Target minimum direct gap for Li2O (antifluorite) and the shear strain between [001] and [110] that gets there

This search looks for the shear strain between [001] and [110] giving Li2O (antifluorite) a minimum direct gap of 5.37 eV, with a tolerance of 0.01 eV. Each run is a PBEsol calculation in FLEUR MaX-R8.1. The geometries used here come from an earlier relaxation with r2SCAN. Only 0, +2.25, +4.5 and +6.75 % are on offer as run settings.

We begin at +2.25 %, which gives 5.34 eV.
The value is below the target. With only one point the direction is unknown, so we try 0 %, which gives 5.38 eV.
That is near enough to 5.37 eV. Search finished after two runs.